Screening crystals of space group Amm2 for a desired longitudinal speed of sound

The aim is to identify which of 12 crystals of space group Amm2 has a longitudinal speed of sound of 6.25 km/s, to within 0.30 km/s. The longitudinal speed of sound is calculated with PET-OMAD-S in UPET, one candidate at a time. The following table lists the mean nearest-neighbour distance of the candidates, taken from earlier calculations.

```json
[
  {"candidate": "Ca2CdSb", "mean nearest-neighbour distance (Å)": 3.0878},
  {"candidate": "Zr2HfTiSi8", "mean nearest-neighbour distance (Å)": 2.5366},
  {"candidate": "La2CdPb", "mean nearest-neighbour distance (Å)": 3.1649},
  {"candidate": "HfTi3N2", "mean nearest-neighbour distance (Å)": 2.0896},
  {"candidate": "SrHfPt2", "mean nearest-neighbour distance (Å)": 2.7839},
  {"candidate": "Ta2Si3Ge", "mean nearest-neighbour distance (Å)": 2.6866},
  {"candidate": "Al4AsP3", "mean nearest-neighbour distance (Å)": 2.3784},
  {"candidate": "AlIn2BSb2As2", "mean nearest-neighbour distance (Å)": 2.4071},
  {"candidate": "BaBC7", "mean nearest-neighbour distance (Å)": 1.6113},
  {"candidate": "Zr2TiTaSi8", "mean nearest-neighbour distance (Å)": 2.5286},
  {"candidate": "Sc6Al3GaN10", "mean nearest-neighbour distance (Å)": 2.1207},
  {"candidate": "KBC7", "mean nearest-neighbour distance (Å)": 1.6065}
]
```

The choice of candidates draws on earlier results for crystals of space group Amm2, which indicate that a larger mean nearest-neighbour distance mostly goes together with a lower longitudinal speed of sound.

For Sc6Al3GaN10, the first crystal considered, the longitudinal speed of sound comes out as 9.71 km/s.

The result is above the target, which points to a crystal with a larger mean nearest-neighbour distance. For SrHfPt2, with a mean nearest-neighbour distance of 2.7839 Å, the value obtained is 2.81 km/s.

A straight line through the last two results places the target at a mean nearest-neighbour distance of about 2.4533 Å. Of the remaining candidates, AlIn2BSb2As2 comes nearest, with 2.4071 Å, and it gives 4.19 km/s.

This value is too low, so a crystal with a smaller mean nearest-neighbour distance is considered next: Al4AsP3, whose mean nearest-neighbour distance is 2.3784 Å. It gives 6.98 km/s.

After four runs, the search ends without a match. The results so far, read together with the rule that guided the search, place the wanted crystal at a mean nearest-neighbour distance between 2.3784 Å and 2.4071 Å. However, none of the remaining candidates falls within this interval. The closest result was that of Al4AsP3, at 6.98 km/s, against a target of 6.25 km/s.